The aim here is to find the biaxial strain in the (100) plane at which the strain normal to the plane of Al2GaInO6 (Cm) comes to -1.782 %, within 0.400 %. Each step is a SevenNet-l3i5 calculation run in SevenNet 0.13.0. Calculations are available only at -3, -1.5, +1.5 and +3 %, so the answer has to be one of these settings.

The search opens with a run at +3 %, which gives -3.525 %.

-1.5 % is the next choice: the value is too low, and a crystal that is stretched in a plane usually gets thinner across it. It yields 1.828 %.

Fitting a straight line to the last two runs puts the target at about +1.5 %. We take +1.5 %, as close as we can get, and find -1.794 %.

This lies within the tolerance, so -1.782 % counts as reached after three runs in total.